Using PBEsol in Quantum ESPRESSO 7.5, runs at several settings of biaxial strain in the (001) plane are made until the volume per atom of Al9CuAgIr (P4mm) lies within 0.020 Å³ of 15.318 Å³. Results can be obtained for 0, +0.75, +1.5 and +2.25 %, and for no other settings.

A first calculation at 0 % yields 15.075 Å³. Here the value is too low. It is known that stretching a crystal usually gives it more volume, so +1.5 % is chosen next. The run gives 15.317 Å³. Since this lies within the tolerance of the target value, no further runs are needed.